We look among 11 crystals of space group P4/mmm for one whose minimum direct gap equals 3.64 eV to within 0.10 eV. Each candidate in turn receives a TASK calculation in VASP. All structures enter these calculations after a prior relaxation with r2SCAN.

Before any calculation, we have the mean atomic mass of every candidate, as follows.

```
candidate  mean atomic mass (u)
HfSnPb2O6                 80.76
Sc3InN4                   38.21
ZrSnPb2O6                 72.03
BaHfAl2O6                 46.58
ZrTiPb2O6                 64.95
BaTiAl2O6                 33.52
BaZrAl2O6                 37.85
Sr2ZrTiO6                 41.03
BaAl2SnO6                 40.60
MgScNO                    24.82
Mg2ZrTiO6                 28.37
```

For crystals of space group P4/mmm, previous results indicate that mean atomic mass and minimum direct gap mostly rise together, so that a higher mean atomic mass points to a larger minimum direct gap. This serves as a guide in the search.

The first candidate is MgScNO, and its minimum direct gap comes out as 1.73 eV. Since the result falls short of the target, the next candidate has a higher mean atomic mass. We take BaHfAl2O6 (46.58 u) and find 3.63 eV. With this crystal the search reaches its goal. It takes two runs in all.